### Matching a required maximum zone-centre phonon frequency without LO shift within crystals that contain germanium

The target is a maximum zone-centre phonon frequency without LO shift of 882.39 cm⁻¹, with a tolerance of 20.00 cm⁻¹, among 13 crystals that contain germanium. Each candidate is calculated separately with PET-OMAD-S in UPET.

Earlier calculations give the volume per atom for every candidate, listed below.

| candidate | structure | volume per atom (Å³) |
|---|---|---|
| Ge3C | P2_1/m | 17.22 |
| Si3Ge9Sn4 | P3m1 | 24.99 |
| Si3Ge | R3m | 20.60 |
| Si2GeSb4 | P2_1/m | 31.34 |
| SrCd2Ge2 | I4/mmm | 23.24 |
| Si5GeC4 | P3m1 | 12.37 |
| Si5Ge4Sn | R3m | 22.34 |
| GeBiSbS4 | I-4m2 | 23.01 |
| SiGe10Sn | Pm | 23.43 |
| Ge9Sn4Pb3 | P3m1 | 28.92 |
| Si2Ge2SnC | I-4m2 | 18.81 |
| TiTa2NbGe4 | I-4m2 | 17.37 |
| Nb2MoSi4Ge2 | Cm | 14.55 |

Earlier results for crystals that contain germanium show that those with a larger volume per atom mostly have a lower maximum zone-centre phonon frequency without LO shift. That guides the choice of the next candidate.

The search begins with Si2Ge2SnC, which gives 531.74 cm⁻¹. To bring the value up, the next candidate has a smaller volume per atom: Si5GeC4 (12.37 Å³). The result is 871.65 cm⁻¹. With this result inside the tolerance, the search is complete after two runs.